Screening crystals of space group P3m1 by net spin moment per atom

Which of 12 crystals of space group P3m1 has a net spin moment per atom of 0.508 μB, within 0.030 μB? We calculate the net spin moment per atom candidate by candidate with PBE in Quantum ESPRESSO. Before the search starts, we list the density of states near the Fermi level of each candidate from earlier calculations.

```
candidate  DOS within 0.2 eV of the Fermi level (states/eV per atom)
AlFeAsN                                                          0.8
CrW3N4                                                           0.5
YScTi2O6                                                         0.4
NiCuIr                                                           1.2
ZnCd2CuO4                                                        0.5
HfTiCrN3                                                         0.4
VInAsN                                                           0.5
TiV4CN4                                                          0.5
Ti2Mo2CN3                                                        0.5
NiPt                                                             1.6
NbCrN2                                                           0.5
CoNiPd                                                           1.2
```

For crystals of space group P3m1, earlier results link a higher density of states near the Fermi level with a larger net spin moment per atom in most cases. The next choice relies on this.

We begin with ZnCd2CuO4 and find 0.087 μB.

Since the result is too low, we go to a higher density of states near the Fermi level: NiCuIr, at 1.2 states/eV per atom, gives 0.248 μB.

This is too low, so we take a crystal with a higher density of states near the Fermi level next: NiPt, whose density of states near the Fermi level is 1.6 states/eV per atom. It gives 0.492 μB.

This crystal is the one the search looks for, and the search ends after three runs.